Which biaxial strain in the (001) plane brings the mean nearest-neighbour distance of Fe3Co2Pt (Imma) to its target value

For Fe3Co2Pt (Imma) we set out to find the biaxial strain in the (001) plane at which its mean nearest-neighbour distance reaches 2.480 Å, within 0.001 Å, by calculation with PBE in VASP. The calculations could only be carried out at -0.5, 0, +0.5 and +1 %, so the answer has to be read from these settings.

The search opened with a run at −0.5 %, which gave 2.467 Å. Since stretching a crystal usually moves its atoms apart, and the value found so far was too low, the search shifted to +0.5 %, where the result was 2.476 Å.

The last two runs, joined by a straight line, point to about +0.94 %. At +1 %, the nearest setting we could use, the calculation gave 2.480 Å. This lies within the tolerance, so the search ended here after three runs.